## Picking one of the crystals that contain titanium by its density of states near the Fermi level

Among 13 crystals that contain titanium, which one has a density of states near the Fermi level close to 0.6 states/eV per atom? We accept anything within 0.1 states/eV per atom. Each run is an LDA (VWN) calculation in FLEUR MaX-R8.1. One point on the geometry. The structures come from an earlier relaxation with r2SCAN.

Before any run, we have the mean atomic mass of each candidate. It is listed below.

```
candidate   structure  mean atomic mass (u)
Ti2TaAlW4      P4/mmm                   130
Ti2NbGe6         C222                    69
TiTaNb2Cu4       P4mm                    84
ZrTiSi2          Pmmm                    49
TiWSiC3          P3m1                    49
TiMoCN            R3m                    42
TiTaRu2        P4/mmm                   108
Zr2HfTiN4        Pmm2                    58
ZrTi2MoC4        C2/m                    41
TiCo6Mo         P-6m2                    62
Ti2Mo          I4/mmm                    64
TiRuGe          P-62m                    74
HfTi2TaN4        Pmm2                    64
```

Among crystals that contain titanium, earlier results link the two properties. A higher mean atomic mass mostly comes with a higher density of states near the Fermi level. That guides the next choice.

The first candidate is TiTaNb2Cu4. Its density of states near the Fermi level comes out at 0.8 states/eV per atom. The value is above the target. Next comes a crystal with a lower mean atomic mass: TiRuGe, at 74 u. Its result is 0.6 states/eV per atom. This meets 0.6 states/eV per atom within the tolerance. So the search has found its crystal.